Biaxial strain in the (001) plane as a means to set the mean nearest-neighbour distance of LaN (rock salt)

This section finds the biaxial strain in the (001) plane at which LaN (rock salt) has a mean nearest-neighbour distance of 2.6056 Å, within 0.0030 Å. The runs use PBEsol in GPAW. The available runs are limited to 0, +1, +2 and +3 %.

At +3 %, the first run gives 2.5715 Å.

The opening run used the extreme setting at one end. Its result was too low. So the search moves inward to +2 %. This gives 2.5887 Å.

A straight line through the last two runs reaches the target at about +1.0 %. The nearest setting available is +1 %. It gives 2.6058 Å.

That is within the tolerance, so no further run is needed.

All runs described above are collected in the following table. They appear in the order of calculation.

| strain (%) | mean nearest-neighbour distance (Å) |
|---|---|
| 3 | 2.5715 |
| 2 | 2.5887 |
| 1 | 2.6058 |